### Finding the biaxial strain in the (11-20) plane that gives ZnTe (wurtzite) a chosen band gap

This entry seeks the biaxial strain in the (11-20) plane at which ZnTe (wurtzite) has a band gap of 1.184 eV. A deviation of 0.020 eV is accepted. The runs use PBEsol+D3(BJ) in SIESTA 5.4.2. Only the settings 0, +1, +2 and +3 % are available for runs.

Run one is at 0 %. It gives 1.484 eV.

The first setting tried was the outermost one available. The value it produced was too high. Only one direction is left open. The next run uses +1 % and returns 1.343 eV.

A straight line through the last two runs reaches the target at about +2.1 %. The nearest available setting is +2 %. It gives 1.191 eV.

The tolerance is met. The search is complete after three runs.